# Identifying, among crystals of space group P2/m, a crystal with a specified formation energy

Which of 14 crystals of space group P2/m has a formation energy of -0.565 eV/atom, to within 0.100 eV/atom? To answer this, the formation energy is calculated with r2SCAN in VASP 6.6.1 for one candidate at a time.

Previous calculations supply the following values of the mean nearest-neighbour distance for the candidates.

| candidate | mean nearest-neighbour distance (Å) |
|---|---|
| Al5InN6 | 2.03 |
| TaW2Mo | 2.74 |
| GaCdS2Cl | 2.47 |
| TiV3O8 | 1.91 |
| Zr3SiO8 | 1.96 |
| ReSnTe4 | 2.73 |
| SrZn2N2 | 2.09 |
| NbMoAs4 | 2.58 |
| TiMo7 | 2.71 |
| VMo3N4 | 2.12 |
| Ti3Ta2NbC6 | 2.17 |
| Ti3TaNb2C6 | 2.18 |
| TiNb7 | 2.80 |
| Ga5InN6 | 2.11 |

Earlier results for crystals of space group P2/m show that those with a larger mean nearest-neighbour distance mostly have a higher formation energy, and this guides the choice of candidates.

For TaW2Mo, the first candidate, the calculation yields -0.081 eV/atom. Being too high, this value points to a crystal with a smaller mean nearest-neighbour distance. NbMoAs4, with 2.58 Å, is calculated next and gives -0.440 eV/atom. A linear estimate from the last two results suggests a mean nearest-neighbour distance of roughly 2.52 Å. Among the candidates left, GaCdS2Cl (2.47 Å) is nearest, and its calculation yields -0.696 eV/atom. On the basis of the results obtained so far and the criterion that guided the search, the desired crystal would be expected to have a mean nearest-neighbour distance between 2.47 Å and 2.58 Å. None of the remaining candidates falls within this interval, and the search therefore ends without a match. The closest result was that of NbMoAs4, at -0.440 eV/atom.